The question is which strain along [001] under uniaxial stress brings the mean nearest-neighbour distance of Co2NiS4 (spinel) to 2.1541 Å within 0.0010 Å. I calculate this with PBEsol in VASP. My calculations cover -3, -1.5, 0, +1.5 and +3 % and nothing else.

I start at 0 %, which gives 2.1596 Å.

So far the result is too high, and stretching a crystal usually moves its atoms apart. I therefore tried -1.5 % next and got 2.1535 Å.

This falls within the tolerance, so I ended the search.